Using Stillinger-Weber in LAMMPS, we look for the biaxial strain in the (111) plane that gives ZnS (zinc blende) a maximum zone-centre phonon frequency without LO shift of 466.47 cm⁻¹, within 0.90 cm⁻¹. For this question the available settings are -2, -1, 0, +1 and +2 %, and the answer must be drawn from among them.

Starting at 0 %, we find 473.46 cm⁻¹. Since the value is too high and a single run gives no direction, a further run follows at +1 %. It gives 470.14 cm⁻¹.

By a linear estimate from the two latest runs the target lies at about +2.1 %, so the next run is made at +2 %, the nearest setting available. It gives 465.93 cm⁻¹. That is within the tolerance, and the search stops here.